At which biaxial strain in the (100) plane does the band gap of InAu7O4 (C2/m) come to 0.310 eV, within 0.010 eV? The question was answered with PBE calculations carried out in VASP. Runs are available at -2, -1, 0, +1 and +2 % and at no other settings, which means the setting in question can only be one of these.

The search begins at -1 %, where the result is 0.393 eV.

As the result is too high and the direction of change is not yet known, the next run is placed at +1 %, which yields 0.538 eV.

From a straight line through the last two runs, the target should be reached at about -2.1 %. The next run is therefore made at -2 %, the nearest setting available, and gives 0.309 eV.

This lies within the tolerance, so the search ends here after three runs.